**Thickness of a hydrogen-capped film with (110) faces and the ionisation energy of C (diamond)**

The task is to find the thickness of a hydrogen-capped film with (110) faces at which the ionisation energy of C (diamond) reaches 3.12 eV, within 0.04 eV. PBEsol calculations in the unnamed plane-wave code provide the answer. We can run calculations only at 3.8, 8.8, 13.8 and 18.9 Å.

A first calculation at 18.9 Å returns 2.95 eV. The first run takes the outermost setting and undershoots the target. With settings available on one side only, 8.8 Å comes next and produces 3.11 eV. That result meets the tolerance, and the search ends after two runs.